# Which shear strain between [0001] and [1-100] gives In5AsP4 (R3m) the band gap we want?

For In5AsP4 (R3m), which shear strain between [0001] and [1-100] gives a band gap of 0.699 eV, within 0.005 eV? I find out by running r2SCAN calculations in VASP. Runs are available at 0, +2.25, +4.5 and +6.75 % and at no other setting.

I begin with 0 %, which yields 0.713 eV. Because the first setting was already the last one available in its direction, a value that is too high leaves me with one side to search. I pick +4.5 % and obtain 0.657 eV. The target lies between the results at 0 % and +4.5 %, so I try +2.25 %, which lies between them. It gives 0.697 eV. This meets the target of 0.699 eV within the tolerance, and the search stops. An interpolation between the runs gives about +1.97 % for exactly 0.699 eV.